### Search over strain along [100] under uniaxial stress for a target density in Cs2Sn4Br5Cl5 (Cm)

At what strain along [100] under uniaxial stress does the density of Cs2Sn4Br5Cl5 (Cm) come to 3.83 g/cm³, within 0.01 g/cm³? To answer this, we ran calculations with PBE in GPAW 26.7.0 at a sequence of settings. The set of settings we were able to run comprises -2.4, -1.2, 0, +1.2 and +2.4 % and nothing else.

Our starting point was 0 %, where the calculation gave 3.80 g/cm³.
Since stretching a crystal usually lowers its density, and the value found so far was too low, the search shifted to -2.4 %, where the result was 3.86 g/cm³.
The last two runs, joined by a straight line, point to about -1.2 %. At -1.2 %, the nearest setting we could use, the calculation gave 3.83 g/cm³.
This lies within the tolerance, so the search ended here after three runs.